Using PBE in the unnamed code, we will search for the uniaxial strain along z at which the volume per atom of PbO2 (rutile) comes to 14.38 Å³, allowing a deviation of 0.02 Å³. You cannot pick any value you like here. Runs are possible at -3, -2.4, -1.8, -1.2, -0.6 and 0 %, and at no other settings.

At 0 %, the first run comes out at 14.82 Å³.

So far the value is too high. Since stretching a crystal usually gives it more volume, the next setting should lie on the side this points to, so we try -1.8 %. It gives 14.55 Å³.

Next, we draw a straight line through the last two points. It meets the target near -2.93 %, so we run at -3 %, the closest setting, and get 14.38 Å³.

Since this lies within the tolerance, no further runs are needed.